Setting the mean nearest-neighbour distance of LaClO (P4/nmm) by means of share of La replaced by Lu

This section looks for the share of La replaced by Lu that gives LaClO (P4/nmm) a mean nearest-neighbour distance of 2.4822 Å, within 0.0040 Å. All runs use PBE in VASP. Calculations are available only at 0, 25, 50, 75 and 100 %.

A first calculation at 50 % yields 2.5352 Å. The value so far is above the target. The direction of change is not yet known. A second run at 25 % gives 2.5737 Å. By a straight line through the last two results, the target lies at about 84 %. Of the available settings, 75 % is nearest. It yields 2.4941 Å. The direction is right, the step too short. The next setting is 100 %. It yields 2.4720 Å. Settings 75 % and 100 % are neighbours. One result lies above 2.4822 Å, the other below it. Both are outside the tolerance. The closer result belongs to 100 % and is 2.4720 Å. A linear estimate places the target at about 88 %.